At what pressure does the band gap of Sr2Cl2O (Cmmm) come to 3.424 eV, within 0.009 eV? I answered this with PBE calculations in Quantum ESPRESSO. In practice, runs were possible at the following settings and no others: 0, 1.5, 3 and 6 GPa.

The first run, at 0 GPa, gives 3.496 eV. The first run used the setting at one end of the available range, and the value it gave was too high. This meant that only the settings on one side of it were left to try, so the next run used 1.5 GPa, which gave 3.468 eV. A linear estimate from the last two runs puts the target at roughly 3.9 GPa, so the next run was at 3 GPa, the closest setting available. It gives 3.423 eV. As this falls within the tolerance, no further runs were needed.